## Search for the strain along [110] under uniaxial stress at which BaNiS2 (P4/nmm) reaches a set density

At which strain along [110] under uniaxial stress does the density of BaNiS2 (P4/nmm) come to 5.27 g/cm³, within 0.01 g/cm³? I settle this with PBEsol calculations in VASP. The set of settings I can compute is fixed to -2, -1, 0, +1 and +2 %, and no other setting can be checked.

I start at 0 %. The result is 5.24 g/cm³. The result so far is too low. Since stretching a crystal usually lowers its density, I move to -2 %, which gives 5.30 g/cm³. The linear estimate from the last two runs is about -1.0 %. The closest setting is -1 %. It gives 5.27 g/cm³. This is close enough to 5.27 g/cm³, so no further run is needed.